A value of the biaxial strain in the (0001) plane is looked for at which the mean nearest-neighbour distance of Ga3As2P (P3m1) lies within 0.0020 Å of 2.4477 Å. The calculations are done in VASP with PBE. The choice of settings is limited, since a run can be set up only at -1.5, -0.75, 0, +0.75 and +1.5 %.

To begin with, a calculation is made at 0 %. It gives 2.4334 Å. So far the result is too low. It is known that stretching a crystal usually moves its atoms apart. Accordingly, +0.75 % is tried next, and 2.4421 Å is obtained. From the last two runs, a straight line gives about +1.23 % for the target. The closest available setting, +1.5 %, is chosen, and 2.4491 Å is found. The target is therefore met within the tolerance, and the search ends here after three runs.

The table below summarises the runs described above, listed in the order in which they were performed.

```
strain (%),mean nearest-neighbour distance (Å)
0,2.4334
0.75,2.4421
1.5,2.4491
```